Search for a wanted volume per atom among crystals that contain strontium

Among 12 crystals that contain strontium, the task is to find one with a volume per atom of 18.1 Å³, within 0.6 Å³. The volume per atom is calculated with r2SCAN in the unnamed plane-wave code, one candidate at a time. The known mean atomic mass of all candidates is listed below.

```
candidate          structure  mean atomic mass (u)
SrMoTeO6                P312                    45
SrCrO3      cubic perovskite                    38
SrMnPF                P4/nmm                    48
SrNiS2O                 Cmcm                    45
Sr3SiS                  P3m1                    65
SrAg2Si2              I4/mmm                    72
SrTiAl2O6             P4/mmm                    29
Sr6GaBiO2             P4/mmm                    84
Sr2ZrTiO6              Fm-3m                    41
SrZr2PbS6               Pmm2                    67
Sr3Ti2RuO9            P4/mmm                    40
SrPd4O8                 R-3m                    49
```

Among crystals that contain strontium, a higher mean atomic mass has mostly gone together with a larger volume per atom in earlier results, and the search uses this to choose the next candidate.

First, SrTiAl2O6 is calculated, giving 9.8 Å³. That is too low. A candidate with a higher mean atomic mass is needed, so SrMnPF (48 u) comes next and gives 18.3 Å³. This crystal meets the requirement, and the search ends here.